The biaxial strain in the (001) plane at which the density of HfTiN2 (P4/mmm) reaches 9.494 g/cm³ within 0.030 g/cm³ is sought. It is determined by LAK calculations with VASP. Runs are restricted to -1.5, 0, +1.5 and +3 %, and no other settings can be used.

The first run, at 0 %, gives 9.694 g/cm³.

It is known that stretching a crystal usually lowers its density. With the current value too high, +3 % was therefore chosen next, and 9.264 g/cm³ was obtained.

From a straight line through the last two results, the target is expected at about +1.4 %. The run at +1.5 %, the nearest possible, gives 9.482 g/cm³.

This result lies within the tolerance of the target value, so no further runs were made.